At which share of Mg replaced by Zn does the volume per atom of MgF2 (rutile) reach 11.254 Å³, within 0.040 Å³? This is answered with PBEsol calculations in VASP 6.6.1. Calculations can be carried out only at the following settings: 0, 25, 50, 75 and 100 %.

At 100 %, the first run gives 11.658 Å³. With the first run at the end of the available range and its result too high, all remaining candidates lie on one side. 75 % is tried next and gives 11.472 Å³.

Next, a linear estimate through the last two runs gives about 46 %, so the run is made at 50 %, the nearest available. It gives 11.281 Å³. This is within the tolerance of the target, and the search ends.